Searching tin-doped crystals for a target substitution energy

Which of these 16 tin-doped crystals reaches a substitution energy of 5.97 eV, to within 0.30 eV? To find out, we run r2SCAN calculations in the unnamed plane-wave code, one crystal after another.

Earlier calculations give the change in volume per atom of all candidates, collected in the following table.

| candidate | crystal structure | defect | change in volume (%) |
|---|---|---|---|
| AlIn3B2Sb6 | C222 | Sn-doped, cell of 24 atoms | −0.2 |
| Si9Ge5 | R3m | Sn-doped, cell of 42 atoms | 1.2 |
| Th4AsP3 | Im-3m | Sn-doped, cell of 32 atoms | 1.5 |
| PbO2 | Pa-3 | Sn-doped, cell of 48 atoms | −1.0 |
| Ti2SbP | P6_3/mmc | Sn-doped, cell of 32 atoms | 0.1 |
| AlAs | NiAs type | Sn-doped, cell of 36 atoms | 1.9 |
| Ti4Co7Ge6 | Im-3m | Sn-doped, cell of 34 atoms | 1.6 |
| TiNb3N4 | P-6m2 | Sn-doped, cell of 32 atoms | 2.0 |
| Al6As3P2N | P31m | Sn-doped, cell of 36 atoms | 1.9 |
| TiS | NiAs type | Sn-doped, cell of 36 atoms | 3.8 |
| CdGeAs2 | I-42d | Sn-doped, cell of 32 atoms | 1.5 |
| MnBi2Se4 | C2/m | Sn-doped, cell of 28 atoms | −1.1 |
| Na3VO4 | I-42m | Sn-doped, cell of 32 atoms | 3.0 |
| ZrO2 | P2_1/c | Sn-doped, cell of 24 atoms | 0.2 |
| MnAl2Si | P6_3/mmc | Sn-doped, cell of 32 atoms | 1.6 |
| TiSe | NiAs type | Sn-doped, cell of 36 atoms | 4.1 |

Earlier results for tin-doped crystals show that those with a larger change in volume per atom mostly have a higher substitution energy. This guides which candidate to try next.

First up is Sn-doped MnBi2Se4. The calculation gives a substitution energy of 0.23 eV.

Below target. Going to a larger change in volume per atom, we calculate Sn-doped TiNb3N4 (2.0 %) and get 6.00 eV.

The result lies within the tolerance, which makes this crystal the answer.